Finding the strain along [100] under uniaxial stress that gives Be3CdHgSe5 (Imm2) a chosen transverse strain

Which strain along [100] under uniaxial stress gives Be3CdHgSe5 (Imm2) a transverse strain of 0.474 %, within 0.060 %? Runs with PBE in the unnamed code settle it. Calculations can be done at -2.4, -1.2, +1.2 and +2.4 % and at no other setting.

A run at +1.2 % yields -0.300 %. The current value is too low. It is known that a crystal that is stretched in one direction usually shrinks across it. This points to -2.4 %, and the run there gives 0.589 %.

The target sits between the runs at -2.4 % and +1.2 %, so the next run is at -1.2 %, with 0.296 %. The search ends without a match. The target of 0.474 % falls between the results for -2.4 % and -1.2 %, which are adjacent settings, and both miss the tolerance. -2.4 % comes closest at 0.589 %. Linear interpolation puts the target near -1.9 %.